**Finding the biaxial strain in the (001) plane that gives KTaO3 (cubic perovskite) the volume per atom we want**

Which biaxial strain in the (001) plane gives KTaO3 (cubic perovskite) a volume per atom of 12.26 Å³, to within 0.04 Å³? We find out by calculating with r2SCAN in VASP. The runs are limited to -3.6, -2.4, -1.2 and 0 %, and nothing in between.

We begin with 0 %, which gives 12.76 Å³.

Right now we are too high. Here the physics helps: stretching a crystal usually gives it more volume. That points us to -2.4 %, which gives 12.27 Å³.

That is within the tolerance, so we stop here after two runs.